# Screening films that contain sulfur for a target electron affinity

Which of 12 films that contain sulfur has an electron affinity of 4.77 eV, within 0.10 eV? The electron affinity is calculated with HSE06@PBE in GPAW, one candidate at a time. The structures used here come from an earlier relaxation with PBEsol. From earlier calculations we know the band gap of each candidate. These values are collected below.

```json
[
  {"candidate": "Na2SO4(001)", "crystal structure": "Fddd", "film": "12.3 Å", "band gap (eV)": 6.631},
  {"candidate": "Al2GaInS6(010)", "crystal structure": "Cm", "film": "7.4 Å", "band gap (eV)": 1.745},
  {"candidate": "SrS(001)", "crystal structure": "rock salt", "film": "12.0 Å", "band gap (eV)": 3.543},
  {"candidate": "AlGaS3(100)", "crystal structure": "C2/m", "film": "22.7 Å", "band gap (eV)": 1.848},
  {"candidate": "Zn5Se3S2(110)", "crystal structure": "–", "film": "10 Å, S at the surface", "band gap (eV)": 2.830},
  {"candidate": "Cd2HgSe2S(100)", "crystal structure": "Imm2", "film": "8.5 Å", "band gap (eV)": 1.888},
  {"candidate": "RbLiS(100)", "crystal structure": "P4/nmm", "film": "13.1 Å", "band gap (eV)": 3.211},
  {"candidate": "GaInTeS(100)", "crystal structure": "Pmn2_1", "film": "8.2 Å", "band gap (eV)": 0.903},
  {"candidate": "Sn2SeS(100)", "crystal structure": "Pmn2_1", "film": "4.1 Å", "band gap (eV)": 1.399},
  {"candidate": "CdS(11-20)", "crystal structure": "wurtzite", "film": "8.2 Å", "band gap (eV)": 2.802},
  {"candidate": "CaCdS2O8(010)", "crystal structure": "Amm2", "film": "6.9 Å", "band gap (eV)": 5.768},
  {"candidate": "CsKS(110)", "crystal structure": "half-Heusler", "film": "10.9 Å", "band gap (eV)": 2.644}
]
```

The choice is guided by earlier results for films that contain sulfur, in which a larger band gap mostly comes with a smaller electron affinity.

The search starts with Cd2HgSe2S(100), which gives 4.32 eV. This is too low, so the next candidate should have a smaller band gap: Sn2SeS(100), with 1.399 eV. It gives 3.81 eV. Contrary to expectation, the result for Sn2SeS(100) lies further from the target. The band gap is only a rough guide, and we continue. Since the value is too low, we choose GaInTeS(100), whose band gap is smaller, at 0.903 eV. Its result is 4.83 eV. The search is therefore complete after three runs, and this crystal is the answer.